This section searches 8 crystals of space group Amm2 for a volume per atom of 31.08 Å³, with a tolerance of 0.80 Å³. We compute the volume per atom of one candidate after another with PET-OMat-S in UPET 0.3.1. For every candidate the mean atomic mass is already known. The table gives it.

| candidate | mean atomic mass (u) |
|---|---|
| Mg14SnSb | 36.3 |
| CdHg3TeSeS2 | 123.1 |
| TaNbN2 | 75.5 |
| In4As3P | 89.4 |
| Ti2TaNi2PdGe3 | 79.8 |
| Hf3CoNi2P3 | 89.4 |
| Ga2In2Sb3P | 95.7 |
| Co7Cu3 | 60.3 |

Among crystals of space group Amm2, a higher mean atomic mass mostly goes with a larger volume per atom, as earlier results show. The search uses this relation to choose its candidates.

1. A first calculation, for In4As3P, returns 28.84 Å³.
2. Too low a value calls for a higher mean atomic mass. With 95.7 u, Ga2In2Sb3P fits, and its calculation yields 30.68 Å³.

Here the result agrees with the target of 31.08 Å³, which identifies this crystal as the one sought.